Goal: find which of 9 films that contain gallium has an ionisation energy of 5.39 eV, within 0.03 eV. The ionisation energy is calculated for one candidate at a time with r2SCAN+D3(BJ) in GPAW. These calculations use structures previously relaxed with PBEsol. Known band gap of the candidates, taken from earlier calculations:

| candidate | crystal structure | film | band gap (eV) |
|---|---|---|---|
| GaInAsN(11-20) | P3m1 | 5.4 Å | 0.35 |
| Ga5As3P2(100) | Imm2 | 7.9 Å | 1.36 |
| Al2Ga2In2As3P3(100) | – | 8 Å, P at the surface | 1.36 |
| GaCuSe2(110) | I-42d | 7.9 Å | 1.45 |
| AlGa2As3(010) | Imm2 | 18.1 Å | 1.18 |
| GaP(10-10) | wurtzite | 10.0 Å | 1.72 |
| Ga3InN4(010) | Cm | 8.2 Å | 1.55 |
| GaAgTe2(110) | I-42d | 4.5 Å | 2.12 |
| GaSb(110) | zinc blende | 13.0 Å | 0.67 |

Earlier results for films that contain gallium show that those with a larger band gap mostly have a higher ionisation energy. This guides the choice.

1. GaSb(110) is calculated first and gives 4.70 eV.
2. To raise the result, the next crystal has a larger band gap: GaP(10-10), at 1.72 eV. Its calculation gives 5.49 eV.
3. The last two results give a linear estimate of about 1.59 eV for the band gap. Among the remaining crystals Ga3InN4(010) is closest, at 1.55 eV. It gives 5.82 eV.
4. The result for Ga3InN4(010) moved away from the target, against the rule of thumb, so the band gap is not all that counts. The search goes on. Since the value is too high, AlGa2As3(010) is tried next for its smaller band gap of 1.18 eV. It gives 5.38 eV.

Close enough to 5.39 eV, so this crystal is the one looked for.